## Films with (110) faces: screening by ionisation energy

Calculations with r2SCAN in the unnamed code are used to identify, among 10 films with (110) faces, a crystal with an ionisation energy of 5.409 eV, within 0.070 eV. Candidates are taken one at a time.

The candidates and their mean nearest-neighbour distances, taken from earlier calculations, are as follows.

```
candidate	crystal structure	film	mean nearest-neighbour distance (Å)
Y2Si2O7(110)	C2/m	10.8 Å	1.73
AuSbTe(110)	C2/c	12.6 Å	2.70
Mg2Ge(110)	antifluorite	6.7 Å	2.72
MgO(110)	rock salt	6.0 Å	1.99
CdGeAs2(110)	I-42d	4.2 Å	2.41
Cd2SeS(110)	P4/mmm	5.5 Å	2.68
BN(110)	zinc blende	7.6 Å	1.51
CdSiBi2(110)	I-42d	4.6 Å	2.66
GaAlP2(110)	Pmc2_1	10.0 Å	2.31
GaAlAs2(110)	I-42d	18.0 Å	2.44
```

In selecting candidates, use was made of the observation that films with (110) faces with a larger mean nearest-neighbour distance mostly have a lower ionisation energy, according to earlier results.

1. The search begins with CdGeAs2(110), which gives 5.541 eV.
2. Since the result is too high, GaAlAs2(110) is chosen next for its larger mean nearest-neighbour distance of 2.44 Å. Its calculated value is 5.383 eV.

This crystal is therefore the one sought.